Finding the strain along [1-100] under uniaxial stress that gives WSi2 (P6_222) a chosen volume per atom

Here we look for the strain along [1-100] under uniaxial stress at which the volume per atom of WSi2 (P6_222) equals 13.22 Å³, within 0.01 Å³, based on r2SCAN calculations in VASP. Runs are available only at the following settings: -1.6, -0.8, 0, +0.8 and +1.6 %.

The search starts at 0 %, which gives 13.35 Å³. The value so far is too high. Since stretching a crystal usually gives it more volume, the next setting to try is -1.6 %, and it gives 13.22 Å³. This is close enough to 13.22 Å³, so no further runs are needed.